This search goes through 13 crystals that contain gallium to find one with a transverse speed of sound of 1.0 km/s within 0.1 km/s. The calculations use SevenNet-0 in SevenNet 0.13.0, one crystal at a time.

For each candidate, the mean nearest-neighbour distance is already known from previous calculations. The values are:

```
candidate    structure  mean nearest-neighbour distance (Å)
AlGaIn3P5          R3m                                2.460
AlGaPN            Pmm2                                2.073
Zr6Ga2Pt         P-62m                                2.833
LuGa3O6             Cm                                1.907
GaAl3As4          Pmm2                                2.478
Zn2Al3GaO8          Cm                                1.917
Al2Ga9InN12         Cm                                1.946
ScGaO3             R32                                2.017
AlGa3SbAs3          Pm                                2.507
Al6Ga2SbP7          Cm                                2.387
Al2Ga4Sb3P3      P-4m2                                2.473
Nb2GaInO8           P2                                1.958
AlGa3O6             R3                                1.926
```

Earlier results for crystals that contain gallium show that those with a larger mean nearest-neighbour distance mostly have a lower transverse speed of sound. This guides the choice of the next candidate. For ScGaO3, the first crystal calculated, the result is 3.9 km/s. That is above the target, so we choose Zr6Ga2Pt, whose mean nearest-neighbour distance of 2.833 Å is larger. It gives 1.0 km/s. This crystal is the one sought, and the search ends with two runs in total.